The goal is a minimum direct gap of 2.519 eV for LiH (rock salt), within 0.020 eV. We look for the pressure that gives it. The runs use PBEsol in Quantum ESPRESSO. The catch is that runs exist for 0, 5, 10 and 20 GPa and for nothing in between.

The first run is at 0 GPa. It gives 2.733 eV.

With the extreme setting yielding an excessive value in the first run, the remaining candidates all lie on a single side. The subsequent calculation at 10 GPa returns 2.522 eV. This meets the target 2.519 eV within the tolerance. No more runs are needed.